W2SeS3 (P-3m1): solving for the biaxial strain in the (0001) plane that yields a given volume per atom

The question here is at which biaxial strain in the (0001) plane the volume per atom of W2SeS3 (P-3m1) reaches 17.99 Å³, within 0.07 Å³. We answer it with SevenNet-0+D3(BJ) calculations in SevenNet. Calculations are possible at -1.2, 0, +1.2 and +2.4 %, and at no other settings.

Our first setting is +1.2 %, which gives 18.46 Å³. Running 0 % next gives 18.12 Å³. This setting was chosen because the value was too high and stretching a crystal usually gives it more volume. Still short of the target after a step in the right direction. At -1.2 %, further along, the value is 17.79 Å³. Neither -1.2 % nor 0 % gives a result within the tolerance, although the target 17.99 Å³ lies between them and no setting sits in between. We report 0 % as the closest, with 18.12 Å³. Drawing a straight line between the two results suggests the target would be reached near -0.5 %.